The question was at which thickness of a film with (110) faces the minimum direct gap of AlP (zinc blende) would be 1.60 eV, with a tolerance of 0.04 eV. It was answered by runs with r2SCAN in GPAW 26.7.0. Calculations could be carried out only at 5.8, 9.7, 13.5 and 17.4 Å.

The search began at 17.4 Å, where the calculation gave 1.86 eV. At the outermost setting, the first run had returned a value above the target. The search continued on the one remaining side with 9.7 Å, which gave 1.62 eV. The result at 9.7 Å, 1.62 eV, met the target of 1.60 eV, which ended the search after two runs.